**The band gap of crystals of space group P-3m1 and a search for a chosen value**

Suppose we want a crystal with a band gap of 0.84 eV, give or take 0.10 eV, among 9 crystals of space group P-3m1. We calculate the band gap of the candidates one by one with HSEsol, using VASP. Keep in mind that a different method, PBEsol, was used to relax the crystal structures before these calculations were done.

We do not need to calculate the mean atomic mass, because it is already known for all candidates, and the table lists it.

```
candidate	mean atomic mass (u)
Rb4TiPtF12	45
Y3ScO6	41
ScIn3O6	49
Pb3Te2Se	159
GaIn2Cu3O6	49
ScGa3O6	35
ScAl3O6	22
NaCrS2	35
AlGaCu2O4	36
```

Our choice was guided by earlier results for crystals of space group P-3m1, which show that those with a higher mean atomic mass mostly have a smaller band gap.

We begin the search with NaCrS2 and obtain a band gap of 2.30 eV. That is too high. The next candidate should have a higher mean atomic mass, so we choose ScIn3O6, with 49 u, and obtain 2.54 eV. The result for ScIn3O6 moved away from the target, against the rule of thumb. So the mean atomic mass is not all that counts, and we continue the search. We need to bring the value down, so the next crystal should have a higher mean atomic mass. We pick Pb3Te2Se (159 u) and get 0.88 eV. That matches the target of 0.84 eV, and so this crystal is the one sought. The search took three runs in total.